The task was to set the pressure so that ScTaGe2O6 (Fm-3m) had a mean nearest-neighbour distance of 2.1270 Å, within 0.0020 Å. Calculations with SevenNet-l3i5 in SevenNet answered it. We could run the calculations at 0, 4, 8, 12 and 16 GPa and at no other settings.

The search began at 0 GPa, which gave 2.1531 Å. So far the result was too high. It is known that pressure usually brings the atoms closer together. That pointed to 8 GPa as the next setting. The run gave 2.1257 Å. The result was close enough to the target of 2.1270 Å. The search ended after two runs.